Among 10 crystals of space group P-6, the search looks for a mean nearest-neighbour distance of 2.1621 Å, allowing 0.0300 Å. Each candidate is calculated separately with PBEsol in VASP 6.6.1.

For each candidate, the mean atomic mass is known in advance. The table lists it.

| candidate | mean atomic mass (u) |
|---|---|
| Ta2NbP3 | 91.29 |
| Lu3Mn3Ga2Si | 95.25 |
| Cd3Ag3AsP2 | 88.63 |
| Zr2HfW3N6 | 83.04 |
| TaNb2V3N6 | 50.30 |
| TaNb2Cr3C6 | 49.57 |
| Ag3Pb3AsP2 | 120.23 |
| Hf2Ti3CrN6 | 53.05 |
| Zr5HfO6 | 60.88 |
| TaWMoP3 | 92.28 |

The search is guided by earlier results for crystals of space group P-6, in which a higher mean atomic mass mostly came with a larger mean nearest-neighbour distance. Run 1: Hf2Ti3CrN6, with a mean nearest-neighbour distance of 2.0275 Å. This is too low, so the next candidate has a higher mean atomic mass: Zr5HfO6, with 60.88 u. It gives 2.1736 Å. The search ends with this crystal.